**Picking out one of the crystals of space group Cm that contain selenium by its formation energy**

Which of these 12 crystals of space group Cm that contain selenium has a formation energy of -0.76 eV/atom, within 0.03 eV/atom? We find out by calculating formation energy for one candidate after another with PBE+D3(BJ) in VASP.

Earlier calculations give us the volume per atom for each candidate, listed here:

| candidate | volume per atom (Å³) |
|---|---|
| Nb3WSe4S4 | 19.6 |
| In3Sb3SeS8 | 23.2 |
| W4Se3S5 | 18.3 |
| In6TeSe3S2 | 29.4 |
| GaAuSeS | 21.4 |
| In3SbSe4S2 | 25.1 |
| Sn2Se3S | 24.8 |
| As2SeS2 | 21.3 |
| Ta3MoSe3S5 | 19.4 |
| Zn2Ge2Te3Se3 | 26.2 |
| Al3Se2S | 23.5 |
| TaMoSe4 | 20.2 |

Earlier results for crystals of space group Cm that contain selenium show that those with a larger volume per atom mostly have a higher formation energy. We can use that to guide the choice. We start with Sn2Se3S, and its formation energy comes out at -0.40 eV/atom. Since the result is above the target, we pick As2SeS2 with its smaller volume per atom of 21.3 Å³. That gives -0.17 eV/atom. So As2SeS2 took us further from the target, even though volume per atom said otherwise. Volume per atom is only a rough guide, and the search continues. Since the result is above the target, we pick W4Se3S5 with its smaller volume per atom of 18.3 Å³. That gives -0.80 eV/atom. The linear estimate from the last two results says volume per atom should be about 18.5 Å³. We take Ta3MoSe3S5, with 19.4 Å³, the closest left, and get -0.97 eV/atom. So Ta3MoSe3S5 took us further from the target, even though volume per atom said otherwise. Volume per atom is only a rough guide, and the search continues. Since the result is below the target, we pick TaMoSe4 with its larger volume per atom of 20.2 Å³. That gives -0.74 eV/atom. This crystal fits, and the search ends after five runs.